Adjusting the share of Cu replaced by Co to give ThCu2 (P6/mmm) a chosen lattice parameter c

The aim is a lattice parameter c of 3.4919 Å for ThCu2 (P6/mmm), within 0.0070 Å, by changing the share of Cu replaced by Co. Each setting was calculated with PBEsol, using the unnamed plane-wave code. Since the calculations can only be done at 0, 4.17, 8.33 and 16.67 %, the question really comes down to which of these settings gets closest.

At 4.17 %, the starting point, the result is 3.4505 Å. That lies below the target, and from one run there is no way to know the right direction. So I checked 0 %, and it gives 3.4088 Å. If the value changed linearly, the target would be reached near 8.3 %. So the next run is at 8.33 %, the nearest setting available, giving 3.4932 Å. That is within the tolerance, so the search stops here.